To find which of 9 crystals that contain tantalum reaches an effective hole mass of 1.649 mₑ within 0.090 mₑ, the effective hole mass is calculated for one candidate after another with PBEsol in VASP 6.6.1.

Earlier calculations give the band gap of each candidate:

| candidate | structure | band gap (eV) |
|---|---|---|
| Ta2O5 | Pbam | 2.9 |
| TaAgS3 | R3c | 0.5 |
| TaAlSn2O6 | P4/mmm | 1.1 |
| Li2TaAsO6 | R3 | 2.8 |
| TaSn2BiO6 | Amm2 | 2.1 |
| Ba2ScTaO6 | Pmm2 | 1.2 |
| Li2TaVS6 | R3 | 0.4 |
| BaSrTa2N2O4 | I-42m | 0.4 |
| CsLiTa2O6 | R3m | 2.7 |

The choice follows a trend seen in earlier results for crystals that contain tantalum: where the band gap is larger, the effective hole mass is mostly larger.

1. For TaSn2BiO6, the first candidate, the effective hole mass comes out as 0.662 mₑ.
2. This is too low, so the next candidate has a larger band gap: Li2TaAsO6, with 2.8 eV. It gives 2.708 mₑ.
3. The value is above the target, so CsLiTa2O6 comes next. Its band gap, 2.7 eV, is smaller, and its result is 1.592 mₑ.

This is the crystal sought, and the search ends.